The question addressed here is which of 10 crystals that contain bismuth has an elastic constant C13 of 25 GPa, within 3 GPa. The elastic constant C13 is calculated with PBEsol in VASP for one candidate at a time. As a starting point, the table below collects the formation energy of each candidate, as obtained in earlier calculations.

\begin{tabular}{lrr}
\hline
candidate & structure & formation energy (eV/atom) \\
\hline
Sr2AlBiO6 & P4/mmm & -2.2798 \\
KMgBi & P4/nmm & -0.5004 \\
AlInBiP & P3m1 & -0.0554 \\
RbMgBi & P4/nmm & -0.4953 \\
Sc2BiBrO4 & P4/mmm & -2.4914 \\
Ga2BiAs & P3m1 & -0.0494 \\
In2BiSb & P-4m2 & -0.0025 \\
NaTi2BiO6 & P4/mmm & -2.4914 \\
Na2NbBiO6 & R3 & -1.8818 \\
In4GeBi2Te & I-42m & -0.0112 \\
\hline
\end{tabular}

Previous results for crystals that contain bismuth suggest an opposing trend: where the formation energy is higher, the elastic constant C13 is mostly lower, and the search draws on this. The first crystal calculated is Na2NbBiO6, which gives 89 GPa. With the value too high, the next choice is AlInBiP, which has a higher formation energy of -0.0554 eV/atom and gives 27 GPa. With this result, the crystal in question is identified as the one that was sought, after two runs in total.